**Searching among crystals that contain gallium for a target shear modulus**

Among 15 crystals that contain gallium, one is sought with a shear modulus of 40 GPa, within 1 GPa. Since each shear modulus must be calculated with PET-MAD-S 1.6+D3(BJ) in UPET, the candidates are taken one by one. The following table gives the mean nearest-neighbour distance of the candidates, as obtained in earlier calculations.

| candidate | structure | mean nearest-neighbour distance (Å) |
|---|---|---|
| Li2GaInS4 | I-42m | 2.33 |
| Al2GaIn9Te3Se9 | P31m | 2.63 |
| GaInAs2 | R3m | 2.49 |
| Al3Ga5S8 | P3m1 | 2.32 |
| Ga6Cu2As3PTe4 | Fmm2 | 2.46 |
| AlGa4As5 | I-4 | 2.44 |
| Al2Ga8Sb6AsP3 | P1 | 2.48 |
| GaN | wurtzite | 1.94 |
| GaIn2SbP2 | P3m1 | 2.49 |
| Ga2TeSe | P3m1 | 2.50 |
| GaIn3Se2S2 | P3m1 | 2.54 |
| Ga3In3Te2Se4 | Cm | 2.55 |
| GaBAsN | P-6m2 | 1.89 |
| AlGa4Sb5 | R3m | 2.64 |
| Ga2CuAgTe3Se | Pc | 2.50 |

In earlier results for crystals that contain gallium, the mean nearest-neighbour distance and the shear modulus mostly move in opposite directions: a larger mean nearest-neighbour distance goes with a lower shear modulus. This is used to select the next candidate.

The search opens with GaN. Its shear modulus is 110 GPa.

Since the value lies above the target, Al2GaIn9Te3Se9 follows, with its larger mean nearest-neighbour distance of 2.63 Å. It yields 16 GPa.

The last two results indicate, by a linear estimate, a mean nearest-neighbour distance of roughly 2.45 Å. Among those left, Ga6Cu2As3PTe4 with 2.46 Å is nearest, and its result is 33 GPa.

From the last two results, a linear estimate places the target near a mean nearest-neighbour distance of 2.39 Å. AlGa4As5, with 2.44 Å, is the nearest candidate left and gives 41 GPa.

This crystal is therefore the one that was sought, and the search ends here.